Exercise: which of 12 crystals that contain indium has a formation energy of -0.3947 eV/atom, within 0.0500 eV/atom? The formation energy is calculated with PET-MAD-S 1.6 in UPET, one candidate at a time.

Start with what is known. Earlier calculations give the following mean nearest-neighbour distances for the candidates.

| candidate | mean nearest-neighbour distance (Å) |
|---|---|
| InHF2 (P4/mmm) | 1.9687 |
| Lu6InAu (Pm-3) | 2.9816 |
| Sc4Al2InN7 (I4mm) | 2.0966 |
| GaIn3Sb2P2 (Fmm2) | 2.5415 |
| NaInTe2 (I4/mcm) | 3.0046 |
| AlGa2InSb4 (Ima2) | 2.6919 |
| LiIn (CsCl type) | 2.9174 |
| Sc4In3N7 (R-3m) | 2.2633 |
| Sc2AlInN4 (R3m) | 2.1892 |
| In5Sn7 (I4mm) | 2.9974 |
| AlIn2AsP2 (P3m1) | 2.4783 |
| LuIn2Si (P4/mmm) | 2.9982 |

Earlier results for crystals that contain indium show that those with a larger mean nearest-neighbour distance mostly have a higher formation energy. We use this to choose the next candidate.

The first candidate is Sc2AlInN4. Its formation energy comes out as -1.3978 eV/atom.

The value falls short of the target. Next is AlGa2InSb4, with a larger mean nearest-neighbour distance, namely 2.6919 Å. The calculation gives -0.2279 eV/atom.

A straight line through the last two results puts the target at a mean nearest-neighbour distance of about 2.6202 Å. Of the crystals left, GaIn3Sb2P2 comes nearest, with 2.5415 Å. It gives -0.2562 eV/atom.

The value exceeds the target. Next is AlIn2AsP2, with a smaller mean nearest-neighbour distance, namely 2.4783 Å. The calculation gives -0.4531 eV/atom.

The results so far and the search rule place the wanted mean nearest-neighbour distance between 2.4783 Å and 2.5415 Å. None of the untried candidates has a mean nearest-neighbour distance in that range. The closest result was that of AlIn2AsP2, at -0.4531 eV/atom. The search ends here after four runs.